We have 12 crystals of space group I-42m that contain sulfur. We look for one with a density of 4.21 g/cm³, within 0.04 g/cm³. Each candidate is calculated separately with LDA, using VASP.

The table lists the known mean atomic mass of each candidate.

| candidate | mean atomic mass (u) |
|---|---|
| ZnCu2SiS4 | 43.60 |
| NaAg2BiS4 | 71.99 |
| NaAg2PS4 | 49.74 |
| NaNbAg2S4 | 57.48 |
| GaIn3S4 | 67.80 |
| ZnCu2PbS4 | 65.99 |
| ZrZnCu2S4 | 51.49 |
| NaAg2AsS4 | 55.24 |
| NaAg2SbS4 | 61.09 |
| Zn2GeS4 | 47.38 |
| TiCu4S4 | 47.81 |
| SrLi2GeS4 | 37.80 |

Earlier results for crystals of space group I-42m that contain sulfur show that those with a higher mean atomic mass mostly have a higher density. We use this to choose the next candidate.

The first candidate is NaAg2PS4. Its density comes out as 3.95 g/cm³. We are too low. A crystal with a higher mean atomic mass should help. NaAg2AsS4 has 55.24 u and gives 4.15 g/cm³. The last two results define a straight line. On it, the target falls at a mean atomic mass of about 56.89 u. NaNbAg2S4 comes closest, with 57.48 u, and gives 4.19 g/cm³. So this is the crystal we wanted. The search took three runs.